**Searching crystals of three elements for a chosen volume per atom**

Which of 11 crystals of three elements has a volume per atom of 9.495 Å³, within 0.900 Å³? To find out, we calculate the volume per atom with rev-vdW-DF2 in VASP, one candidate at a time.

Here is the known mean atomic mass for each candidate:

```
candidate          mean atomic mass (u)
Zn3SiSe (P3m1)                     60.6
Zr3Te2Se4 (P-3m1)                  93.9
SnPbSe3 (P3m1)                    112.6
InB3N4 (Imm2)                      25.4
Sb2AsSe2 (C2/m)                    95.3
Ba3SnI8 (P3m1)                    128.8
AlBN2 (Pmmn)                       16.5
Sn3Se4S2 (P3m1)                    81.8
ScB2N3 (R-3c)                      18.1
TaNbS4 (P-6m2)                     67.0
Al2In3Sb5 (I-4m2)                 100.7
```

Past results for crystals of three elements point the way, since a higher mean atomic mass in these crystals has mostly come with a larger volume per atom.

The search begins with Sb2AsSe2, giving 26.239 Å³.

The value lies above the target. A crystal with a lower mean atomic mass should help, so InB3N4 (25.4 u) is next, giving 11.393 Å³.

Drawing a straight line through the last two points suggests a mean atomic mass of roughly 16.5 u. The nearest remaining candidate is AlBN2 (16.5 u), which gives 9.486 Å³.

That does it. AlBN2 comes out at 9.486 Å³, meeting the target of 9.495 Å³ after three runs.